Target density of states near the Fermi level 1.063 states/eV per atom, tolerance 0.040 states/eV per atom, among 12 crystals that contain ruthenium. Calculations one candidate at a time, LDA in Elk. All structures had been relaxed with PBEsol prior to the calculations.

Candidates with their known mean atomic mass:

```
candidate           mean atomic mass (u)
HfRu3 (Cu3Au type)                120.42
LaRu2Si2 (I4/mmm)                  79.44
Al2RhRu (P4/mmm)                   64.49
Al2CoRu (P4/mmm)                   53.49
VRu (CsCl type)                    76.01
Al2NiRu (Heusler)                  53.43
Ru3Si2 (P-6m2)                     71.88
RhRu (WC type)                    101.99
PdRuSi2 (P4/mmm)                   65.91
RhRu (CsCl type)                  101.99
AlRu3 (Fm-3m)                      82.55
GaRu (CsCl type)                   85.40
```

Among crystals that contain ruthenium, those with a higher mean atomic mass have mostly had a higher density of states near the Fermi level in earlier results. The choice follows this trend.

1. Run 1: LaRu2Si2. Result 0.431 states/eV per atom.
2. A higher mean atomic mass should raise the result. Candidate RhRu (WC type) (101.99 u) gives 1.074 states/eV per atom.

That matches the target within tolerance. The search ends with this crystal.